For InGeSbTe4 (I-4m2), the pressure that gives a density of 7.05 g/cm³, within 0.04 g/cm³, is sought here with r2SCAN in the unnamed code. Calculations can be carried out only at the following settings: 0, 2, 4, 6 and 8 GPa.

The search starts at 0 GPa, which gives 6.24 g/cm³. So far the result is too low, and pressure raises the density. This points to 4 GPa as the next setting, which yields 6.73 g/cm³.

A straight line through the last two runs reaches the target at about 6.6 GPa. The nearest available setting is 6 GPa, which gives 6.93 g/cm³. Drawing a straight line through the last two results points to about 7.2 GPa. At 8 GPa, the nearest setting available, the result is 7.12 g/cm³. Between the neighbouring settings 6 GPa and 8 GPa lies the target of 7.05 g/cm³, but neither result is within the tolerance. The nearest result belongs to 8 GPa, at 7.12 g/cm³. Interpolating linearly between the two gives about 7.3 GPa as the point where the target would be reached.

For reference, the complete set of runs is collected here in the order they were made.

\begin{tabular}{lr}
\hline
pressure (GPa) & density (g/cm³) \\
\hline
0 & 6.24 \\
4 & 6.73 \\
6 & 6.93 \\
8 & 7.12 \\
\hline
\end{tabular}